Using VASP 6.6.1 with PBEsol, the search determines the biaxial strain in the (001) plane at which the mean nearest-neighbour distance of ScNiSb (half-Heusler) equals 2.636 Å, within a tolerance of 0.002 Å. Calculations are limited to a fixed set of settings, namely 0, +0.75, +1.5 and +2.25 %.

The first run, at 0 %, gives 2.614 Å.

The latest result is too low. The next setting is taken from the side indicated by the fact that stretching a crystal usually moves its atoms apart, so the search proceeds to +1.5 %, where the value is 2.633 Å.

The last step moved the value in the right direction but not far enough, so the next run goes further, to +2.25 %, and gives 2.642 Å.

Because the results for the neighbouring settings +1.5 % and +2.25 % bracket the target of 2.636 Å without either lying within the tolerance, no setting is selected. The nearer one is +1.5 %, which gives 2.633 Å. A straight line through both results meets the target at approximately +1.75 %.

The table below lists every run described above, in the order in which it was made.

```
strain (%)  mean nearest-neighbour distance (Å)
0                                         2.614
1.5                                       2.633
2.25                                      2.642
```